Using PBE in SIESTA, we look for the biaxial strain in the (001) plane at which the effective hole mass of NaSi (C2/c) comes to 0.79 mₑ, with a tolerance of 0.01 mₑ. Before these calculations, we relax the crystal structures with PBEsol. For this question, the available settings are 0, +0.8, +1.6 and +2.4 %, and we cannot compute any values in between.

The first run, at 0 %, gives 0.62 mₑ.

I start at one end of the range, and the result falls short. This leaves settings on one side only. With +1.6 %, the value becomes 0.73 mₑ.

The last two runs suggest, by a straight line, that the target lies at about +2.47 %. We therefore run at +2.4 %, the closest available choice, and get 0.79 mₑ.

This meets the target of 0.79 mₑ within the tolerance, and the search finishes after three runs.

To keep track of the steps, the table below sets out every run in the order in which it happens.

| strain (%) | hole mass (mₑ) |
|---|---|
| 0 | 0.62 |
| 1.6 | 0.73 |
| 2.4 | 0.79 |